Which thickness of a hydrogen-capped film with (11-20) faces brings the minimum direct gap of Si3Ge (P3m1) to 3.8 eV, within 0.1 eV? PBE0@PBE calculations in GPAW 26.7.0 give the answer. All crystal structures had been relaxed with another method, LDA, before these runs. Runs are possible only at 3.8, 5.8, 7.7 and 9.6 Å.

The search starts at 9.6 Å, which gives 2.9 eV. The opening run took the outermost setting and fell short of the target. This leaves a single direction open. Moving to 5.8 Å gives 3.8 eV. This is within tolerance of the target, so the search ends.